Using PET-OMat-S+D3(BJ) in UPET, we searched for the biaxial strain in the (10-10) plane at which the density of TaCu3Te3Se (R3m) equalled 7.268 g/cm³ within 0.030 g/cm³. Calculations were limited to the settings -2.4, -1.2, 0, +1.2 and +2.4 %.

We began at −1.2 % and obtained 7.396 g/cm³. The result so far was too high. Since stretching a crystal usually lowers its density, the next run used +1.2 %, which gave 7.140 g/cm³.

Drawing a straight line through the last two results, we estimated the target at about 0.0 %. We ran at 0 %, the nearest available setting, and obtained 7.269 g/cm³. The value was within the tolerance of the target, which ended the search.